A band gap of 3.134 eV, within 0.100 eV, is the target. The 12 candidates are crystals of space group C2/c, and each is calculated individually with PBEsol in Quantum ESPRESSO.

The mean nearest-neighbour distance of each candidate is known from earlier calculations. The following table lists these values.

| candidate | mean nearest-neighbour distance (Å) |
|---|---|
| Zr3HfSe8 | 2.627 |
| AlCuW2O8 | 1.872 |
| CaC2 | 1.686 |
| Ga2O3 | 1.865 |
| TaPO5 | 1.649 |
| NaCaBO3 | 1.734 |
| GaCuW2O8 | 1.885 |
| ScBiS2 | 2.588 |
| Ta2O5 | 1.900 |
| NaScSi2O6 | 1.740 |
| InCuW2O8 | 1.897 |
| SrC2S2N2 | 1.520 |

The choice of candidates rests on earlier results for crystals of space group C2/c. In these, the band gap is mostly smaller where the mean nearest-neighbour distance is larger. The first calculation is for Ga2O3. It yields a band gap of 2.497 eV. Being below the target, this calls for a candidate with a smaller mean nearest-neighbour distance. NaCaBO3, at 1.734 Å, gives 3.103 eV. This crystal is therefore the one that was sought.